To find which of 11 crystals that contain germanium has a minimum direct gap of 2.877 eV within 0.200 eV, candidates are calculated one at a time with HSE06@PBE in GPAW. The calculations start from structures that had already been relaxed with r2SCAN.

For each candidate, the mean atomic mass is already known:

| candidate | mean atomic mass (u) |
|---|---|
| SiGe3O8 (C2/m) | 31.2 |
| SiGe (zinc blende) | 50.4 |
| Si3Ge2PbN8 (Pm) | 39.2 |
| Mg2SiGeO6 (Cc) | 24.5 |
| ZrSi2GeO8 (C2/m) | 29.0 |
| CsGeCl3 (R3m) | 62.4 |
| GeTe (P6_3/mmc) | 100.1 |
| Ag2GePbTe4 (Ama2) | 125.7 |
| Ge2PbTe3 (Immm) | 122.5 |
| ZrGe3O8 (P-4m2) | 36.4 |
| Ge2SnN4 (Pm) | 45.7 |

Among crystals that contain germanium, a higher mean atomic mass has mostly gone with a smaller minimum direct gap in earlier results, and the search uses this as a guide. The calculation for ZrGe3O8, the first candidate, gives 3.098 eV. To bring the value down, a crystal with a higher mean atomic mass is chosen: Si3Ge2PbN8, at 39.2 u. It gives 2.817 eV. With this result the target is met, and the search among the crystals is complete.